# Matching a wanted minimum optical phonon frequency among crystals of space group R-3m that contain oxygen

Our task is to find, among 14 crystals of space group R-3m that contain oxygen, a crystal whose minimum optical phonon frequency is 194.3 cm⁻¹, within 5.0 cm⁻¹. Each candidate is calculated in turn with PBEsol, using Quantum ESPRESSO. For each candidate, the table lists the volume per atom from earlier calculations.

```
candidate  volume per atom (Å³)
SrCa3O4                   14.34
GaAuO2                    11.98
Ba2ZnB2O6                 12.34
Cs2ZnS2O6                 16.49
BaHgO2                    23.53
NaMoO2                    10.18
SrHgO2                    19.89
RbYO2                     16.71
CdHgO2                    16.36
Cs2MgS2O6                 16.60
KCoO2                     10.81
Zr2CO                     12.33
Cs2HgS2O6                 17.75
Ba2CuIO2                  27.09
```

A useful guide comes from earlier results for crystals of space group R-3m that contain oxygen. Those with a larger volume per atom mostly have a lower minimum optical phonon frequency, so we pick candidates with this in mind.

We begin with Ba2ZnB2O6, for which the calculation gives 59.3 cm⁻¹.

Since we are below the target, we choose a crystal with a smaller volume per atom. KCoO2, at 10.81 Å³, gives 146.4 cm⁻¹.

This is too low, so we turn to a crystal with a smaller volume per atom: NaMoO2, whose volume per atom is 10.18 Å³. It gives 190.8 cm⁻¹.

The search is finished, since this crystal comes close enough to 194.3 cm⁻¹. It took three runs.